## Selection of a crystal by effective electron mass from crystals of three elements

The aim is to find which of 16 crystals of three elements has an effective electron mass of 0.56 mₑ, within 0.03 mₑ. The effective electron mass is calculated with r2SCAN in the unnamed plane-wave code, one candidate at a time. The underlying structures come from a prior relaxation with PBEsol.

The table lists the band gap of the candidates, taken from earlier calculations.

| candidate | structure | band gap (eV) |
|---|---|---|
| Zn4CdS5 | R3m | 2.175 |
| ZnCd7Te8 | P3m1 | 1.347 |
| Li3Ag2F5 | Immm | 1.348 |
| Zr4SO7 | Pmm2 | 2.079 |
| Zn3Hg2S5 | R3m | 0.746 |
| Zr4SiO10 | R-3m | 2.922 |
| Sb4SeS5 | P2_1/m | 1.273 |
| NaAgCl2 | Pmmm | 2.469 |
| ZrHf2N4 | R3m | 1.135 |
| GaBiO3 | C2/m | 2.372 |
| ZnSiO3 | Cm | 1.656 |
| SrCa2F6 | P-3m1 | 7.819 |
| YGaO3 | C2/m | 3.573 |
| NaAgCl2 | P4/mmm | 1.933 |
| CuAgBr2 | R-3m | 0.723 |
| Hf3Si3N8 | R3 | 3.221 |

In crystals of three elements, earlier results link a larger band gap mostly to a larger effective electron mass. This trend guides which candidate comes next.

The effective electron mass of NaAgCl2 (P4/mmm), the first candidate, comes out as 0.32 mₑ. The result is too low. Next is NaAgCl2 (Pmmm), whose band gap is larger (2.469 eV), giving 0.38 mₑ. A linear estimate from the last two results gives a band gap of about 4.077 eV. The closest remaining candidate, YGaO3 at 3.573 eV, yields 0.41 mₑ. To raise the result, SrCa2F6 is chosen for its larger band gap of 7.819 eV. It gives 0.55 mₑ. This is within tolerance of the target, 0.56 mₑ, so this crystal is the one sought. The search took four runs.